Screening of crystals that contain tellurium for a given minimum direct gap

Candidates are taken from 10 crystals that contain tellurium and calculated one by one with VASP at the PBE+D3(BJ) level, until one has a minimum direct gap within 0.04 eV of 0.23 eV.

Values of the volume per atom, known from earlier calculations, are:

| candidate | volume per atom (Å³) |
|---|---|
| ZnCdTeSe (P3m1) | 28.45 |
| BiSbTeSe2 (C2/m) | 28.96 |
| Cu2BiSbTe4 (P2_1/m) | 28.55 |
| Bi2TeSe2 (R-3m) | 29.91 |
| W3MoTeS7 (Cm) | 18.37 |
| Bi2Te2O (P4/nmm) | 27.78 |
| Bi2Te3 (Pnma) | 33.17 |
| W3MoTe4S4 (P3m1) | 20.37 |
| Bi4TeSe4O (Cm) | 28.22 |
| Mo4TeSeS6 (Pm) | 18.35 |

For crystals that contain tellurium, earlier results indicate that the minimum direct gap is mostly smaller where the volume per atom is larger. Candidates are selected accordingly.

1. For Mo4TeSeS6, the first candidate, the calculation gives 1.12 eV.
2. Since the value is above the target, BiSbTeSe2 is chosen for its larger volume per atom (28.96 Å³). Result: 0.25 eV.

With 0.25 eV, BiSbTeSe2 meets the target of 0.23 eV after two runs.